A crystal with the target effective electron mass among crystals of space group P-6m2 that contain nitrogen

The question is which of 8 crystals of space group P-6m2 that contain nitrogen reaches an effective electron mass of 0.126 mₑ within 0.020 mₑ. Each candidate gets its own PBE calculation in Quantum ESPRESSO 7.5. I list the band gap of each candidate here, as known from earlier calculations.

```
candidate  band gap (eV)
Be2GaN2Cl          0.831
Be2InN2Cl          0.809
YAlN2              0.307
AlBN2              2.717
MgTiIn2N4          0.412
Al3InN4            2.087
Sc3InN4            1.217
InAlN2             0.664
```

For crystals of space group P-6m2 that contain nitrogen, earlier results suggest that the effective electron mass is mostly larger when the band gap is larger. I pick the next candidate with this in mind. The first candidate is Be2InN2Cl, and its effective electron mass comes out as 0.259 mₑ. The result is too high. Next is YAlN2, whose band gap is smaller at 0.307 eV, and it gives 0.115 mₑ. This crystal meets the target within the tolerance, and I stopped after two runs.